At what biaxial strain in the (001) plane does Sr2CaRuO6 (I4/m) reach a density of 5.44 g/cm³, to within 0.01 g/cm³? Calculations with LDA in the unnamed plane-wave code can settle this. The settings available are -2.4, -1.6, -0.8 and 0 %. No other values can be run.

Starting at 0 %, the run gives 5.33 g/cm³.

The value so far is too low. Since stretching a crystal usually lowers its density, the next setting to try is -1.6 %, and that gives 5.44 g/cm³.

The result is within the tolerance around the target, which ends the search after two runs.